The question here is which of 15 crystals of four elements has a density of 5.693 g/cm³, within 0.200 g/cm³. We calculate the density one candidate at a time, with GFN1-xTB in tblite 0.8.0.

The table below lists the mean atomic mass of each candidate, which is already known.

```
candidate    structure  mean atomic mass (u)
In3TlAs3P         Amm2                 100.6
AlGa3SbAs3        Pmm2                  72.8
Al2Ga2AsP3        P3m1                  45.2
Si6Ge4SnC           Cm                  49.1
Al2Ga3SbAs4        R3m                  68.5
W2Mo2TeS7         P3m1                  76.0
Al3Ga2AsP4         R3m                  41.9
TiV2MoN4         P-3m1                  37.7
Al3Ga3As2P4         Cm                  47.0
Al5GaAs3P3        P3m1                  43.5
Al12SbAs2P9         Cm                  36.4
LiZr4CuS8        F-43m                  49.4
ZrHfTi2Se8        C222                  83.1
Ga2InAs2P        I-4m2                  72.5
Al6SbAs2P3        P3m1                  43.9
```

The search draws on a trend seen in earlier results for crystals of four elements: a higher mean atomic mass mostly comes with a higher density. First up is Si6Ge4SnC. The calculation gives a density of 3.877 g/cm³. Below target. Going to a higher mean atomic mass, we calculate AlGa3SbAs3 (72.8 u) and get 4.919 g/cm³. A straight line through the last two results puts the target at a mean atomic mass of about 90.4 u. Of the candidates left, ZrHfTi2Se8 comes nearest with 83.1 u, and it gives 5.741 g/cm³. This crystal meets the target within the tolerance. The search took three runs in total.